## Searching crystals that contain bismuth for a target longitudinal speed of sound

Which of 10 crystals that contain bismuth has a longitudinal speed of sound of 2.16 km/s, within 0.10 km/s? You calculate the longitudinal speed of sound for one candidate at a time with SevenNet-0 in SevenNet 0.13.0. You start from the known mean atomic masses of the candidates, listed below.

| candidate | mean atomic mass (u) |
|---|---|
| ZnCdSi2Bi4 (I-4) | 133.73 |
| ScBi (rock salt) | 126.97 |
| MgCuBi (half-Heusler) | 98.94 |
| Sr3Bi4 (Fdd2) | 156.97 |
| Be6BiAsP2 (Fmm2) | 39.99 |
| Bi4PIO4 (C2/m) | 105.78 |
| KHf2BiO6 (Amm2) | 70.11 |
| Na6BiAs (P-6m2) | 52.73 |
| Sc2RuBiO6 (R3) | 49.60 |
| Sr2NbBiO6 (Amm2) | 57.31 |

The choice follows a trend from earlier results for crystals that contain bismuth. Where the mean atomic mass is higher, the longitudinal speed of sound is mostly lower.

1. The search begins with Sc2RuBiO6. The calculation yields a longitudinal speed of sound of 5.29 km/s.
2. The value is too high. Next is Sr3Bi4, whose mean atomic mass of 156.97 u is higher, and the result is 2.16 km/s.

The value is close enough to 2.16 km/s, so this crystal is the answer.